Calculations with PBEsol in Quantum ESPRESSO 7.5 are used to find the share of O replaced by Se that gives BaO (rock salt) a Young's modulus of 98.6 GPa, with a tolerance of 2.0 GPa. Runs are available at 0, 25, 50, 75 and 100 % and at no intermediate or further settings.

The first calculation is done at 50 % and gives 70.6 GPa.

Too low a value was obtained. With only one run the direction is unknown, so a second one is done at 0 %. It gives 99.2 GPa.

The result is within the tolerance, which ends the search. In total, two runs were needed.

The interpolated setting that gives exactly 98.6 GPa is about 1.0 %.